Question: at which biaxial strain in the (0001) plane does the minimum optical phonon frequency of Al2O3 (R-3c) reach 292.04 cm⁻¹, within 0.60 cm⁻¹? Calculations with PBEsol in VASP 6.6.1 answer it. Only the following settings are available: 0, +0.75, +1.5 and +2.25 %.

A first calculation at 0 % yields 300.34 cm⁻¹.
The first run used a setting at one end of the range. Its result was too high. Only settings on one side remain. The next run uses +0.75 % and gives 296.37 cm⁻¹.
By a linear estimate the target lies near +1.57 %. The nearest setting available is +1.5 %. Result: 292.23 cm⁻¹.
The target was 292.04 cm⁻¹. This result is within the tolerance, so the search ends.